The strain along [11-20] under uniaxial stress at which the uniaxial stress of Lu2S3 (R-3c) reaches 0.71 GPa, within 0.10 GPa, is sought by calculations with SevenNet-0 in SevenNet 0.13.0. Calculations are available for -2, -1, +1 and +2 % only.

Starting at −2 %, a value of −1.32 GPa is obtained. It is known that more stretching needs more tensile stress. As the current value is too low, +1 % is run next and gives 0.64 GPa. The target of 0.71 GPa is met within the tolerance, and the search is stopped.